For In3AsP2 (Cm), we search for the biaxial strain in the (001) plane that gives a density of 5.149 g/cm³ within 0.010 g/cm³. The runs use PET-OMat-S+D3(BJ) in UPET 0.3.1. Calculations are available only at -3, -2, -1 and 0 %.

Run one uses 0 % and gives 5.020 g/cm³.

The current result is too low. It is known that stretching a crystal usually lowers its density. The search therefore moves to -2 %, which gives 5.149 g/cm³. It matches the target of 5.149 g/cm³ within the tolerance. No further runs are needed.